**Finding the pressure that gives AlCuO2 (P6_3/mmc) a chosen maximum zone-centre phonon frequency without LO shift**

The task is to find the pressure that brings the maximum zone-centre phonon frequency without LO shift of AlCuO2 (P6_3/mmc) to 901 cm⁻¹, within 3 cm⁻¹. Each run is a PBEsol calculation in VASP. Only the settings 0, 5, 10 and 15 GPa are open to us.

The first run, at 0 GPa, gives 834 cm⁻¹. The first run used an extreme setting. Its value is too low. Only settings on one side remain. The next run uses 10 GPa. It gives 880 cm⁻¹. A straight line through the last two runs reaches the target at about 14.6 GPa. The nearest available setting is 15 GPa. It gives 901 cm⁻¹. This falls within the tolerance. No further runs are needed.

All runs so far are collected below in the order in which they were carried out.

```
pressure (GPa)	max. phonon at Γ, no LO shift (cm⁻¹)
0	834
10	880
15	901
```